Suppose we need GeSn3C2 (P6_3mc) with a mean nearest-neighbour distance of 2.2734 Å, within 0.0020 Å. Which biaxial strain in the (11-20) plane achieves this? Calculations with PBEsol in VASP will tell. Calculations are available only at the following settings: -1.5, 0, +1.5 and +3 %.

We begin at 0 % and obtain 2.2601 Å.

The value so far is too low. Because stretching a crystal usually moves its atoms apart, the next setting should lie on the side this indicates, so we try +1.5 %. It gives 2.2727 Å. Here the result meets the target within the tolerance, and the search is complete after two runs.